Which of 11 films that contain phosphorus has a work function of 4.425 eV, within 0.080 eV? The work function is calculated for one candidate at a time with PBEsol in VASP.

The following table gives the mean nearest-neighbour distance of the candidates, as obtained in earlier calculations.

```
candidate        crystal structure                     film  mean nearest-neighbour distance (Å)
P3N5(100)                     Imm2                    6.5 Å                               1.6336
CaFe2AsP(100)                 I4mm                    7.7 Å                               2.3358
Ga2AsP(001)                   C2/m                   13.4 Å                               2.3818
Ca2P(10-11)                   R-3m                    7.1 Å                               2.7446
Ca4P2O(100)                 I4/mmm                    6.7 Å                               2.5012
TaNb3As2P2(010)                 Cm                    5.1 Å                               2.4680
Ta2NbP3(10-10)                   –  10 Å, Ta at the surface                               2.4798
CaMn2P2(11-20)               P-3m1                    5.6 Å                               2.3380
B3PN2(11-20)                  P3m1                    4.1 Å                               1.5639
NiSi2SbP2(010)                   –  11 Å, Sb at the surface                               2.3172
LaCo2P2(101)                I4/mmm                   10.6 Å                               2.3207
```

Among films that contain phosphorus, a larger mean nearest-neighbour distance has mostly gone with a smaller work function in earlier results. This trend guides the choice of candidates.

The first candidate is Ta2NbP3(10-10), with a calculated work function of 4.232 eV. Since the value is too low, a candidate with a smaller mean nearest-neighbour distance is chosen next. This is Ga2AsP(001), whose mean nearest-neighbour distance is 2.3818 Å, and its result is 4.480 eV. That meets the target of 4.425 eV within the tolerance, and the search stops after two runs.